The search seeks, among 11 crystals of space group Pm that contain nickel, one with a density of states near the Fermi level of 1.091 states/eV per atom to within 0.010 states/eV per atom, calculating each candidate in turn with PBEsol in GPAW.

For each candidate, the mean nearest-neighbour distance from earlier calculations is as follows.

```
candidate,mean nearest-neighbour distance (Å)
Hf2NbNiSi4,2.45
CoNi2PdGe4,2.35
Hf3NiSi4,2.47
TaNi3Si3Ge,2.36
ZrNbNi2,2.55
Ni2Cu3Ag,2.49
CoNiSiGe,2.29
CoNiPd2Ge4,2.39
Fe3NiP4,2.20
ZrNiPt2Ge4,2.48
CoNiPd2Si2Sn2,2.38
```

Earlier results for crystals of space group Pm that contain nickel show that those with a larger mean nearest-neighbour distance mostly have a higher density of states near the Fermi level, which guides the choice of candidates.

CoNiPd2Ge4 is taken first and gives 0.326 states/eV per atom. Too low, so the search turns to a larger mean nearest-neighbour distance, choosing ZrNbNi2 (2.55 Å), which gives 1.087 states/eV per atom. This crystal is therefore the one sought, and the search ends.